Which of the crystals of three elements has the volume per atom we are after

The question was which of 12 crystals of three elements has a volume per atom of 11.3 Å³, within 0.5 Å³. I calculated the volume per atom one candidate at a time with LDA in the unnamed code. For guidance I had the mean atomic mass of all candidates already, as in this table.

```
candidate                 mean atomic mass (u)
YOs2Si2 (I4/mmm)                         105.1
Ga2AsN (Cm)                               57.1
YInCu4 (F-43m)                            76.3
ZnGeP2 (I-42d)                            50.0
BaPtP (P2_13)                            121.1
ZrAl3N4 (P4/mmm)                          28.5
YAl7N8 (Cm)                               24.4
BaZrS3 (Pnma)                             64.9
KTaO3 (cubic perovskite)                  53.6
LaIr2Si2 (I4/mmm)                        115.9
Cr2AlC (P6_3/mmc)                         35.7
ScGa7N8 (Fmm2)                            40.3
```

For crystals of three elements, previous results suggest that the mean atomic mass and the volume per atom mostly rise together. Candidates with a higher mean atomic mass should therefore have a larger volume per atom, and I chose on that basis.

First up was YOs2Si2, with a result of 16.1 Å³. The value was above the target. Going to a lower mean atomic mass meant BaZrS3, at 64.9 u, which gave 23.7 Å³. That moved away from the target. So for BaZrS3 the mean atomic mass alone doesn't decide it. Since the result was too high, I moved to a crystal with a lower mean atomic mass, YAl7N8 (24.4 u), and got 11.0 Å³. So the answer is YAl7N8, at 11.0 Å³. It took three runs.